## Screening films with (11-20) faces by ionisation energy

Target: an ionisation energy of 4.88 eV, within 0.10 eV. The candidates are 11 films with (11-20) faces. Their ionisation energy is calculated one by one with r2SCAN+D3(BJ) in the unnamed plane-wave code. Each candidate already has a calculated band gap. The values are as follows.

```
candidate         crystal structure    film  band gap (eV)
KClO3(11-20)                    R3m  11.4 Å           5.73
MgTiO3(11-20)                   R3c   7.6 Å           3.47
NaAuSe(11-20)              P6_3/mmc   8.8 Å           2.31
LiCuS(11-20)               P6_3/mmc   9.7 Å           2.59
ScAlO3(11-20)                   R3c   7.7 Å           4.33
ScAl2InN4(11-20)               P3m1   8.3 Å           1.72
CuScO2(11-20)              P6_3/mmc   6.5 Å           2.52
BaAgBi(11-20)              P6_3/mmc   9.8 Å           0.56
Zn2SeS(11-20)                  P3m1   3.9 Å           3.45
ScInCdO4(11-20)                 R3m   8.5 Å           2.02
KYS2(11-20)                    R-3m   4.1 Å           3.56
```

Earlier results for films with (11-20) faces show a trend. Those with a larger band gap mostly have a higher ionisation energy. This guides the choice. The rule applies only to films with (11-20) faces.

The first candidate is ScInCdO4(11-20). Its ionisation energy comes out at 5.65 eV. This lies above the target. The search moves to a smaller band gap. The candidate is BaAgBi(11-20) (0.56 eV), and it gives 3.59 eV. Linear estimate: the target lies at a band gap of about 1.47 eV. Among those left, ScAl2InN4(11-20) is closest, with 1.72 eV. It gives 4.87 eV. It matches the target of 4.88 eV. The search stops after three runs.